## Finding the isotropic strain that gives WC (P-6m2) a target pressure

Using r2SCAN in the unnamed plane-wave code, we looked for the isotropic strain at which the pressure of WC (P-6m2) equals −5.8 GPa to within 1.0 GPa. The settings open to us are +0.5, +1, +1.5, +2, +2.5 and +3 %, and no runs are possible in between.

A first run at +2 % comes out at −21.2 GPa.

Our current value is too low. Physics points the way here: compressing the lattice raises the pressure. Following that, we moved to +0.5 % and obtained −5.9 GPa.

That is close enough to the target of −5.8 GPa, and no further runs are needed.